The question is at which biaxial strain in its plane the electron affinity of MoO3 (single layer) reaches 6.63 eV, within 0.01 eV. Calculations with TPSS in VASP answer it. The structures used here come from an earlier relaxation with PBEsol. Only the settings 0, +0.5, +1 and +2 % are available for runs.

Starting at 0 % gives a value of 6.80 eV. The opening run used the extreme setting at one end. Its value lay above the target. The remaining candidates all lie on one side of it. Of these, +0.5 % comes next. It yields 6.75 eV. A straight line through the two latest points reaches the target at roughly +1.70 %. The setting +2 % comes closest. The run there gives 6.63 eV. The tolerance is met. The search is complete after three runs.